## Locating the strain along [111] under uniaxial stress at which GaP (zinc blende) attains a given density

At what strain along [111] under uniaxial stress does the density of GaP (zinc blende) reach 4.034 g/cm³, within 0.005 g/cm³? We answer this with PET-OMat-S calculations in UPET 0.3.1. Runs are limited to -2, -1, 0, +1 and +2 %, and no intermediate settings are available.

We begin at 0 %, which gives 4.006 g/cm³. Physically, stretching a crystal usually lowers its density. As the value so far is too low, the next run was made with -2 %, which yields 4.058 g/cm³. From the last two runs, a linear estimate puts the target at roughly -1.1 %. The run at -1 %, the nearest available setting, gives 4.032 g/cm³. This lies within the tolerance, and the search is complete after three runs in total.